Which of 11 crystals of space group Cm has a maximum zone-centre phonon frequency without LO shift of 442 cm⁻¹, within 20 cm⁻¹? We calculate maximum zone-centre phonon frequency without LO shift for one candidate at a time, at the MACE-MPA-0 level with MACE.

For each candidate, the mean nearest-neighbour distance from earlier calculations is shown below.

\begin{tabular}{lr}
\hline
candidate & mean nearest-neighbour distance (Å) \\
\hline
Al6PN5 & 1.947 \\
GaIn3Sb4 & 2.775 \\
BeCu3O4 & 1.799 \\
Si3Ge2Sn3C4 & 2.081 \\
NbMo2Si5Ge & 2.609 \\
ZrHfSiGeO8 & 1.880 \\
GaIn3P4 & 2.490 \\
Zr3W3C5 & 2.130 \\
NbSn3Se2S6 & 2.562 \\
Ga3B3AsN5 & 1.651 \\
LaScTa2S8 & 2.425 \\
\hline
\end{tabular}

Earlier results for crystals of space group Cm indicate that those with a larger mean nearest-neighbour distance mostly have a lower maximum zone-centre phonon frequency without LO shift, which is used to guide the search. We begin with Zr3W3C5, obtaining 677 cm⁻¹. Since the value is too high, LaScTa2S8 is tried next, having a larger mean nearest-neighbour distance of 2.425 Å. It yields 437 cm⁻¹. Since this agrees with the target of 442 cm⁻¹, the search ends with this crystal.